# Locating a target maximum gap near the Fermi level among gallium-doped crystals

The search is for a crystal among 10 gallium-doped crystals whose maximum gap near the Fermi level is 1.172 eV, within 0.050 eV. Candidates are calculated one at a time with PBEsol in VASP 6.6.1. Previous calculations provide the distance to the site's neighbours for all candidates.

```
candidate    crystal structure                             defect  mean distance to neighbours (Å)
Zn2Cd2SeS3                  Cm         Ga-doped, cell of 32 atoms                             2.42
SiGe3O8                    R-3         Ga-doped, cell of 24 atoms                             2.00
Mg2C              antifluorite         Ga-doped, cell of 24 atoms                             2.29
Hg6Si2O7                  C2/m         Ga-doped, cell of 30 atoms                             1.83
ScBi2SbTe6                   –  Ga-doped, sheet, cell of 20 atoms                             3.09
ZnCd2Te3                 I-4m2         Ga-doped, cell of 30 atoms                             2.78
HfSn3O8                   P2/m         Ga-doped, cell of 24 atoms                             2.01
Zn3CdTe2Se2                 Pm         Ga-doped, cell of 32 atoms                             2.66
Pb3O4                 P4_2/mbc         Ga-doped, cell of 28 atoms                             2.03
PbTiO3                    P4mm         Ga-doped, cell of 30 atoms                             2.55
```

For gallium-doped crystals, previous results indicate that the maximum gap near the Fermi level is mostly smaller where the distance to the site's neighbours is larger. The search uses this to select candidates.

The first candidate is Ga-doped PbTiO3, whose maximum gap near the Fermi level comes out as 1.109 eV.

Since the value is too low, Ga-doped Mg2C is chosen next for its smaller distance to the site's neighbours of 2.29 Å. It yields 0.691 eV.

The value for Ga-doped Mg2C departs from the target, which the rule of thumb did not predict. The distance to the site's neighbours is thus not all that counts, and the search proceeds. Since the value is too low, Ga-doped Hg6Si2O7 is chosen next for its smaller distance to the site's neighbours of 1.83 Å. It yields 1.184 eV.

It is thus the crystal that was looked for.